# Matching the density of BaSrHf2O6 (P4/mmm) to a goal through the biaxial strain in the (001) plane

The question here is at which biaxial strain in the (001) plane the density of BaSrHf2O6 (P4/mmm) reaches 8.15 g/cm³, within 0.01 g/cm³. We answer it with PET-OMAD-S calculations in UPET. The available settings are limited to -1.5, -1, -0.5 and 0 %.

At 0 %, the first calculation yields 8.02 g/cm³. Our current value is too low, and stretching a crystal usually lowers its density. The search therefore moves to −1 %, which gives 8.15 g/cm³. This is close enough to the target, and no further runs are needed.